**A target volume per atom among crystals of space group P4/mmm**

Calculations with r2SCAN, run in the unnamed plane-wave code, are used here to find which of 12 crystals of space group P4/mmm has a volume per atom of 12.99 Å³, within a tolerance of 0.50 Å³, testing one candidate at a time. The following table shows the mean atomic mass of each candidate, a property available before the search begins.

```
candidate  mean atomic mass (u)
YAlBi2O6                     63
LiHf2BiO6                    67
Ca2GaSbO6                    37
Ge2SeS                       64
SrTiBi2O6                    65
TiAgIr2                     135
Al2PtW                      108
TiNbC2                       41
Ce3ZrO8                      53
InCuSn2                     104
La2SeS                       97
HfAl2SnO6                    45
```

Among crystals of space group P4/mmm, a higher mean atomic mass has mostly gone together with a larger volume per atom in earlier results, and the search makes use of this. The first candidate is InCuSn2, whose volume per atom comes out at 22.67 Å³. The result is above the target. Turning to a crystal with a lower mean atomic mass, we pick HfAl2SnO6 (45 u) and get 10.02 Å³. A linear estimate from the two latest results suggests a mean atomic mass of roughly 59 u. Among those not yet tried, YAlBi2O6 is nearest, with 63 u. Its result is 13.31 Å³. The value now falls within the accepted range around the target, so this is the crystal the search was after.